Question: at which biaxial strain in the (001) plane does the effective electron mass of WMoO6 (Pmc2_1) reach 0.90 mₑ, within 0.01 mₑ? We answer this with vdW-DF-C09 calculations in SIESTA. All calculations start from structures relaxed with rev-vdW-DF2. Runs are only possible at 0, +0.5, +1 and +1.5 %.

The first run, at 0 %, gives 0.77 mₑ. Run one sat at the edge of the available settings. The value it gave was too low. So the search can only move one way from here. Next up is +1 %, which gives 0.90 mₑ. This value is close enough to the target of 0.90 mₑ. The search took two runs.